The aim is to find a crystal among 11 crystals of space group P-4m2 whose density is 5.3 g/cm³, accurate to 0.2 g/cm³. Candidates are run one at a time with PET-OMAD-S in UPET. The table below gives the mean atomic mass of each candidate, which is already known.

```json
[
  {"candidate": "Zn4Te3Se", "mean atomic mass (u)": 90.4},
  {"candidate": "HfNbO4", "mean atomic mass (u)": 55.9},
  {"candidate": "In6BiSb5", "mean atomic mass (u)": 125.6},
  {"candidate": "AlBP2", "mean atomic mass (u)": 24.9},
  {"candidate": "Ta5Pt2W", "mean atomic mass (u)": 184.8},
  {"candidate": "GaIn3N4", "mean atomic mass (u)": 58.8},
  {"candidate": "Al2Ga2As3N", "mean atomic mass (u)": 54.0},
  {"candidate": "Zr2Al3Ga3", "mean atomic mass (u)": 59.1},
  {"candidate": "MgZnO2", "mean atomic mass (u)": 30.4},
  {"candidate": "ZnPbS2", "mean atomic mass (u)": 84.2},
  {"candidate": "Ga3AlN4", "mean atomic mass (u)": 36.5}
]
```

The choice is guided by earlier results for crystals of space group P-4m2, in which candidates with a higher mean atomic mass mostly have a higher density.

1. The first candidate is In6BiSb5, and its density comes out as 5.9 g/cm³.
2. The result is too high. Choosing a lower mean atomic mass, we take Zn4Te3Se, whose mean atomic mass is 90.4 u, and get 5.7 g/cm³.
3. This is above the target, so we move to a crystal with a lower mean atomic mass, namely ZnPbS2 (84.2 u), which gives 5.4 g/cm³.

The result meets the target of 5.3 g/cm³, so this is the crystal we wanted.